### Screening crystals that contain sodium for a given minimum direct gap

Which of 14 crystals that contain sodium has a minimum direct gap of 1.5 eV, within 0.1 eV? I calculate the minimum direct gap one candidate at a time with LDA in FLEUR. The geometries come from an earlier relaxation with PBE. Each candidate's mean atomic mass is known in advance. The table gives it.

```
candidate  structure  mean atomic mass (u)
NaLi3H4         Pmmm                     6
CsNaF2        P4/mmm                    48
Na3CuI4         R-3m                    80
NaBr       rock salt                    51
NaNbO3           R3m                    33
Na2ZnO2       P2_1/c                    29
Na6BrCl5        Cmmm                    33
Na3AuI4         R-3m                    97
Na2TaNbO6       P4/m                    42
NaBiO2          R-3m                    66
NaSnIBr2      P4/mmm                    86
Na6IBrO2      P4/mmm                    38
Na2O            Pnma                    21
NaSnBr2Cl     P4/mmm                    67
```

For crystals that contain sodium, earlier results show mean atomic mass and minimum direct gap mostly moving in opposite directions: a higher mean atomic mass usually means a smaller minimum direct gap. I pick candidates accordingly.

1. First, Na6BrCl5: 4.4 eV.
2. That is too high, so I turn to a crystal with a higher mean atomic mass: NaSnIBr2, at 86 u. It gives 0.2 eV.
3. Drawing a straight line through the last two points, I expect the target at a mean atomic mass of roughly 70 u. I pick NaSnBr2Cl (67 u) and get 0.4 eV.
4. Too low. I pick CsNaF2, with a lower mean atomic mass of 48 u, and get 3.9 eV.
5. Fitting a straight line to the last two results gives a mean atomic mass of about 61 u. The nearest candidate left is NaBiO2, at 66 u, which gives 1.5 eV.

The result is close enough to 1.5 eV. I take this crystal as the answer.